Selecting among crystals that contain hafnium by their formation energies

Using UPET at the PET-OMAD-S level, I search 13 crystals that contain hafnium for a formation energy of -0.713 eV/atom, with a tolerance of 0.060 eV/atom, calculating one candidate at a time. Earlier calculations give the volume per atom for each candidate, as summarised below.

```
candidate,volume per atom (Å³)
ZrHfC2 (C2/m),12.5
HfWS4 (Cmmm),19.9
HfSi5Ge5C (Cm),20.0
HfV2Si6 (C222),13.6
Hf3Ti3C4 (P3m1),13.6
Hf4TiTaNb2Si8 (Cmmm),16.2
HfTa2Nb2N5 (I4/mmm),10.7
SrHfSb2Se2 (P4mm),25.1
HfTaN2 (Imm2),11.1
ZrHfSi2 (P2_1/c),17.0
Hf3TiN4 (P-6m2),10.9
HfCu2HgSeS3 (Cm),21.2
ZrHf3Ti2N6 (C2/m),10.8
```

For crystals that contain hafnium, earlier results indicate that the formation energy is mostly higher where the volume per atom is larger. This guides my choice.

For the first candidate, Hf3TiN4, the calculation gives -1.874 eV/atom.

With the result below the target, I move to HfCu2HgSeS3, whose volume per atom of 21.2 Å³ is larger. The calculation gives -0.606 eV/atom.

The last two results, joined by a straight line, place the target at a volume per atom of roughly 20.3 Å³. I take HfSi5Ge5C, whose volume per atom of 20.0 Å³ is closest, and obtain 0.056 eV/atom.

The value for HfSi5Ge5C runs against the expected trend, so I cannot rely on the volume per atom alone. Since the value is too high, the next candidate should have a smaller volume per atom. I take Hf3Ti3C4 (13.6 Å³), which yields -0.744 eV/atom.

I therefore take this crystal as the one I was looking for, since its result meets the target within the tolerance. In total I made four runs.